**How to pick, from crystals that contain vanadium, a crystal with a chosen net spin moment per atom**

The task is to pick, from 13 crystals that contain vanadium, the one whose net spin moment per atom is 0.98 μB within 0.03 μB. We work through the candidates one by one, using PBEsol+SOC in VASP. Before these calculations, the crystal structures had been relaxed with a different method, r2SCAN.

The table below lists the density of states near the Fermi level of each candidate, taken from earlier calculations.

| candidate | DOS within 0.2 eV of the Fermi level (states/eV per atom) |
|---|---|
| VPb2O4 (I4/mmm) | 0.311 |
| VCu8 (I4/mmm) | 0.705 |
| VO2 (P4_2/mnm) | 0.516 |
| VO2 (rutile) | 0.513 |
| VPt (CsCl type) | 1.697 |
| Sr2VO4 (I4/mmm) | 0.323 |
| Ca2VO4 (I4/mmm) | 0.301 |
| V2O3 (R-3c) | 0.688 |
| V3Cu (Pm-3n) | 1.635 |
| VCdO3 (I4/mcm) | 0.436 |
| VAu3 (Cu3Au type) | 0.923 |
| HfNbV2N4 (P4/mmm) | 0.737 |
| TiVO4 (I-4m2) | 0.531 |

Earlier results for crystals that contain vanadium show that those with a higher density of states near the Fermi level mostly have a larger net spin moment per atom. We can use this to guide our choice. Our first calculation is for VPb2O4, with a result of 0.14 μB. The result is below the target. Following the rule of thumb, we move to a higher density of states near the Fermi level and choose VPt (1.697 states/eV per atom), which gives 0.96 μB. We are now close enough to the target of 0.98 μB, and this crystal is the one we wanted.